Using PBEsol in VASP, we search for the biaxial strain in the (0001) plane that gives KAgBr2 (P-3m1) a strain normal to the plane of 0.6 %, within 0.1 %. Calculations were possible only at -1.5, -0.75, +0.75 and +1.5 %.

The search begins at +0.75 %, with a result of -0.6 %.

The value so far is too low. Since a crystal that is stretched in a plane usually gets thinner across it, the next setting should lie on the side that corrects this, so we try -0.75 %, which gives 0.6 %. Since the result now agrees with the target within the tolerance, no further runs are needed.